**Finding the biaxial strain in the (010) plane that gives TaMnB2 (Amm2) a chosen density**

Here the task is to find the biaxial strain in the (010) plane that brings the density of TaMnB2 (Amm2) to 10.91 g/cm³, with a tolerance of 0.02 g/cm³. The runs are done with PBEsol in Quantum ESPRESSO. I can only run the calculation at -0.75, 0, +0.75 and +1.5 %, so I will restrict the search to these settings.

At 0 % I obtain 11.00 g/cm³. The value so far is too high. Since stretching a crystal usually lowers its density, I move to +0.75 %, which gives 10.90 g/cm³. That is within the tolerance, so I stop here.